Finding which of the 10 crystals of four elements has a formation energy of -1.97 eV/atom, within 0.07 eV/atom, meant calculating the candidates one after the other, which I did with PBEsol in GPAW 26.7.0. Below is a table of the candidates with their mean atomic mass, known in advance.

```
candidate    structure  mean atomic mass (u)
AlPbAsSe        P4/mmm                  97.0
BaSrIrO4          I4mm                  68.7
KLaTiO4         P4/nmm                  41.4
Ga2CdSnAs4       I-42m                  83.8
BeCd3SeS3         P3m1                  65.2
K2Mg2SbP          P4mm                  46.6
GeSnSeS3            P1                  61.1
Ti2Ta2NbNi5     P4/mmm                  84.4
TaRuWMo          F-43m                 140.5
Cs2CdPbI6        Fm-3m                 134.7
```

Since earlier results for crystals of four elements show that a higher mean atomic mass mostly comes with a higher formation energy, I let this guide the choice.

I started with TaRuWMo, whose formation energy came out at -0.09 eV/atom. Being too high, the result pointed to a crystal with a lower mean atomic mass. That was BaSrIrO4, at 68.7 u, with a result of -1.99 eV/atom. That matches -1.97 eV/atom, so this crystal is the one the search was after.